The aim of this part was to find the biaxial strain in the (0001) plane at which the density of Si6GeSn5 (P3m1) reached 4.558 g/cm³, within 0.010 g/cm³. To answer this, calculations were run with PET-OMat-S+D3(BJ) in UPET. Runs were possible only at the settings -3, -2, -1 and 0 %, so the calculations were limited to these values.

The search began at 0 %, with a result of 4.406 g/cm³. At this point the value was too low. From physics, stretching a crystal usually lowers its density. Following this, -1 % was run next and gave 4.482 g/cm³. A linear estimate from the last two runs put the target at about -2.0 %. The closest setting available was -2 %, and the run there gave 4.557 g/cm³. This met the target of 4.558 g/cm³ within the tolerance, so the search was complete.